The question is at which share of Se replaced by S the mean nearest-neighbour distance of ZnSe (zinc blende) reaches 2.38 Å, within 0.01 Å. Calculations with PBEsol in VASP answer it. The permitted settings are 0, 25, 50, 75 and 100 %. Runs at other settings are not possible.

Run one is at 75 %. It gives 2.34 Å. The target is higher. With one run only, the way to go is unclear. The next run is at 50 %. It gives 2.36 Å. The last two runs define a straight line. It meets the target at about 25 %. At 25 %, the nearest setting, the value is 2.38 Å. The result at 25 % is 2.38 Å. This satisfies the target of 2.38 Å. The search took three runs.